Which of 11 crystals of space group P6/mmm has a maximum zone-centre phonon frequency without LO shift of 637 cm⁻¹, within 10 cm⁻¹? To answer this, candidates are calculated one after another with MACE-MPA-0 in MACE.

The volume per atom of each candidate is known from earlier calculations and is listed in the table below.

| candidate | volume per atom (Å³) |
|---|---|
| BaZrIr6Si4 | 16.7 |
| GaIr3Ge2 | 17.1 |
| BaTiIr6Si4 | 16.5 |
| AlB2 | 8.4 |
| GaRh3Ge2 | 16.8 |
| LaIr5 | 18.2 |
| ThNi2 | 18.3 |
| LaIr3Ge2 | 17.9 |
| BaHfIr6Si4 | 16.7 |
| CdCo | 17.6 |
| ZrCo6Si6 | 12.1 |

Among crystals of space group P6/mmm, a larger volume per atom has mostly come with a lower maximum zone-centre phonon frequency without LO shift in earlier results. The search used this to decide which candidate to try.

1. We start with GaRh3Ge2, which gives a maximum zone-centre phonon frequency without LO shift of 246 cm⁻¹.
2. Since the value is too low, the next candidate is AlB2, with a smaller volume per atom of 8.4 Å³. Its result is 638 cm⁻¹.

This crystal meets the target within the tolerance, which ended the search after two runs.